The strain along [11-20] under uniaxial stress required for a chosen density in CoIr (R-3m)

The density of CoIr (R-3m) depends on the strain along [11-20] under uniaxial stress. We seek the setting that gives 16.080 g/cm³, within 0.010 g/cm³, using calculations with PET-OMat-S in UPET. The search is restricted to the settings at which runs can be performed, namely -0.8, 0, +0.8 and +1.6 %.

At 0 %, the initial run gives 16.155 g/cm³.

We know from physics that stretching a crystal usually lowers its density. With the present value too high, the appropriate next setting is +1.6 %, and the calculation there gives 16.006 g/cm³.

A straight line through the last two runs reaches the target at about +0.81 %. The nearest available setting is +0.8 %, which gives 16.079 g/cm³.

The result is within the tolerance, so the target of 16.080 g/cm³ is met and no further runs are needed.

For reference, the table below lists every run described above, in the order in which it was made.

\begin{tabular}{lr}
\hline
strain (\%) & density (g/cm³) \\
\hline
0 & 16.155 \\
1.6 & 16.006 \\
0.8 & 16.079 \\
\hline
\end{tabular}